At which pressure does the longitudinal speed of sound of GaAs (zinc blende) reach 4.89 km/s, within 0.02 km/s? We answer this with PBEsol calculations in Quantum ESPRESSO. Only the settings 0, 2, 4, 6 and 8 GPa are available, so the search is limited to these values.

We start at 8 GPa and get 5.34 km/s.

The value from the first run, made at the extreme setting, is too high. With only one direction left, we take 6 GPa next. The result is 5.25 km/s.

From the last two runs, a linear estimate points to −2.0 GPa. Rounding to the nearest available setting, we run at 0 GPa and obtain 4.90 km/s.

The result matches the target within the tolerance, so we stop here.